Which of 11 crystals that contain boron has a maximum atomic spin moment of 0.52 μB, within 0.07 μB? Runs with PBE in FLEUR test one candidate at a time. These calculations start from structures relaxed with another method, PBEsol. Known values of density of states near the Fermi level from earlier calculations are given in the table for each candidate.

```
candidate,DOS within 0.2 eV of the Fermi level (states/eV per atom)
Co2B (I4/mcm),1.0
FeCoB2 (P2_1/m),0.6
FeCo2NiB2 (Cm),1.0
MnB (Pnma),0.6
TaMnB4 (R3m),0.4
MnCoB2 (P2_1/m),0.6
Cr3TlB4 (Pmmm),0.6
Fe2CoPtB2 (Cm),0.8
Fe3NiB2 (Fmm2),0.7
MnFeB8 (P2/m),0.2
ErCoAuB2 (I-4m2),3.3
```

Among crystals that contain boron, a higher density of states near the Fermi level mostly goes with a larger maximum atomic spin moment, according to earlier results. We use this to choose the next candidate. Start with Fe2CoPtB2. The run gives 2.22 μB. The last result is too high, so the search moves to a lower density of states near the Fermi level. TaMnB4 (0.4 states/eV per atom) gives 1.40 μB. The result is too high. Next is a crystal with a lower density of states near the Fermi level: MnFeB8, with 0.2 states/eV per atom. It gives 0.53 μB. This crystal is the one sought. The search ends.